## Searching over the biaxial strain in the (001) plane to reach a target volume per atom for FeO (rock salt)

Our goal was a volume per atom of 9.168 Å³, within 0.010 Å³, for FeO (rock salt). The question was which biaxial strain in the (001) plane gave this, and we found out by calculation with LDA in VASP 6.6.1. We could only run calculations at -2, -1, 0, +1 and +2 %, so we limited the search to these settings.

As a starting point we chose 0 %. The result was 9.105 Å³. At this point the value was too low. We knew that stretching a crystal usually gives it more volume, so we chose +2 % as the next setting, on the side that this pointed to. It gave 9.260 Å³.

We drew a straight line through the last two results. It crossed the target at about +0.8 %, so we ran the nearest available setting, +1 %, and got 9.174 Å³. This was within the tolerance, so the search stopped here.